Finding the biaxial strain in the (001) plane that gives GeSn (zinc blende) a wanted volume per atom

At which biaxial strain in the (001) plane does the volume per atom of GeSn (zinc blende) reach 28.10 Å³, within 0.03 Å³? To answer this, calculations with GFN1-xTB in tblite are run at several settings. For this question we are restricted to runs at -1.6, -0.8, 0, +0.8 and +1.6 %.

Starting at -1.6 %, we obtain 27.94 Å³.

The result up to this point is too low. It is known that stretching a crystal usually gives it more volume, so the setting has to be shifted accordingly, and with -0.8 % the calculation gives 28.11 Å³. The target is met at -0.8 %, where the result is 28.11 Å³. This took two runs.